The effective hole mass of MoSeS (single layer) depends on the biaxial strain in its plane. We look for the setting that gives 1.252 mₑ, within 0.010 mₑ. Each run uses GFN1-xTB in tblite 0.8.0. We restrict the search to the settings we can compute, which are 0, +1, +2 and +3 %.

The search starts at 0 %, with a result of 1.447 mₑ. The first run used a setting at one end of the range and gave a value that is too high. Only settings on one side remain. The next run therefore uses +1 %, which gives 1.336 mₑ.

A straight line through the last two runs reaches the target at about +1.8 %. The nearest available setting is +2 %. It gives 1.258 mₑ. That is close enough to 1.252 mₑ, and we stop here after three runs.